### AgHgSI (Pmma): locating the biaxial strain in the (001) plane that yields a chosen band gap

Using r2SCAN in GPAW 26.7.0, runs on AgHgSI (Pmma) are made at several values of biaxial strain in the (001) plane until the band gap comes to 1.690 eV, within 0.005 eV. No settings other than 0, +0.8, +1.6 and +2.4 % could be computed in this series.

The first run, at +0.8 %, gave 1.654 eV. The value falls short of the target, and one run alone does not indicate the direction. A second run at 0 % gave 1.615 eV.

A linear estimate from the last two results places the target near +1.54 %. The run at +1.6 %, the closest setting available, gave 1.689 eV. The result agrees with the target of 1.690 eV within the tolerance, so no further runs are needed. The search took three runs.